**Finding the share of I replaced by Br that gives CrI3 (single layer) the wanted band gap**

Problem: at which share of I replaced by Br does the band gap of CrI3 (single layer) reach 1.751 eV, to within 0.020 eV? We answer this with vdW-DF2 calculations in SIESTA 5.4.2. We did not relax the structures again, since they had already been relaxed with PBEsol. Keep in mind that calculations are available only at 0, 16.7, 66.7, 83.3 and 100 %, so the answer has to be one of these settings.

The calculation at 16.7 % comes out at 1.349 eV.
The result falls short of the target. A second point is needed to see the trend, and at 83.3 % we find 1.572 eV.
The last step went the right way but not far enough, so we go further, to 100 %. This gives 1.751 eV.
That is close enough to the target of 1.751 eV, and the search ends after three runs.